## Searching among crystals of three elements for a prescribed volume per atom

We seek, among 10 crystals of three elements, a crystal with a volume per atom of 13.0 Å³ to within 0.3 Å³. Each candidate is calculated in turn with r2SCAN, using VASP 6.6.1.

Each candidate's mean atomic mass is known beforehand, as the following table shows.

```
candidate  structure  mean atomic mass (u)
YInCo2          Pmma                    80
NbIr2Mo5       P-4m2                   120
TeH2O3            P1                    30
Sc2InN3         C2/m                    41
KNbO3           P4mm                    36
GaB2P3          Imm2                    31
SiGe4C3         P3m1                    44
VIrO4           Cmmm                    51
Sn5Te2Se3       R-3m                   109
CuSnO2        P2_1/m                    54
```

Previous calculations on crystals of three elements indicate that the volume per atom is mostly larger where the mean atomic mass is higher. This relation, limited to crystals of three elements, is used to choose the next candidate. We begin with YInCo2, for which the calculation gives 18.2 Å³. As the last result is too high, we move to VIrO4, whose mean atomic mass is lower at 51 u, and obtain 10.3 Å³. A straight line through the last two results puts the target at a mean atomic mass of about 61 u. Of the candidates left, CuSnO2 comes nearest, with 54 u, and it gives 13.1 Å³. The value lies within the tolerance, so this is the crystal the search was meant to find.